Runs with PBE+D3(BJ) in GPAW determine at which pressure the volume per atom of SnSe2 (CdI2 type) equals 23.71 Å³, within 0.20 Å³. Our setup supports runs at 0, 2, 4, 6 and 8 GPa only.

We start at 0 GPa and obtain 25.47 Å³. Because pressure lowers the volume per atom, a result that is too high points to 2 GPa as the next setting. That run gives 24.16 Å³. Since the last step did not go far enough, the next run lies beyond it, at 4 GPa, and gives 23.29 Å³. Between 2 GPa and 4 GPa there is no further setting, and the target of 23.71 Å³ sits between their results. Neither is within the tolerance. The search reports 4 GPa as the closest, at 23.29 Å³, and estimates by a straight line that the target lies near 3.0 GPa.

The runs described above appear below in the order in which they were carried out.

```
pressure (GPa)  volume per atom (Å³)
0                              25.47
2                              24.16
4                              23.29
```